Goal: a change in volume per atom of -1.18 % for ZrSi2GeO8 (C2/m), within 0.20 %, by adjusting the pressure. Calculations: PET-OMat-S, UPET. The only settings available for runs are 2, 4, 6 and 8 GPa.

I began with 2 GPa and got -0.85 %. Since the starting setting was already an extreme one and the result was too high, I could only move in one direction. The next run, with 4 GPa, gives -1.66 %. Result of the search: no setting fits. -1.18 % falls between the results for the neighbouring settings 2 GPa and 4 GPa, outside the tolerance of both. Closest is 2 GPa (-0.85 %). A straight line through the two results crosses the target at about 2.8 GPa.